Target: a lattice parameter a of 4.630 Å, within 0.040 Å, among 8 crystals of space group P-6m2 that contain bromine. Each candidate is calculated separately with r2SCAN+rVV10 in the unnamed plane-wave code. Here is the known mean atomic mass for every candidate:

```
candidate	mean atomic mass (u)
ScPbSbBr2	106.7
ScPbAsBr2	97.4
RbPb2AsBr2	122.4
Al2BrN	37.0
In2BrN	80.9
ScPbPBr2	88.6
MnBrN	49.6
Ga2BrN	58.3
```

The choice leans on earlier results for crystals of space group P-6m2 that contain bromine, where a higher mean atomic mass has mostly meant a larger lattice parameter a.

1. First candidate: ScPbPBr2. Its lattice parameter a comes out at 4.256 Å.
2. Too low. Going to a higher mean atomic mass, I picked ScPbSbBr2 (106.7 u), which gives 4.616 Å.

That matches the target of 4.630 Å, and the search is done after two runs.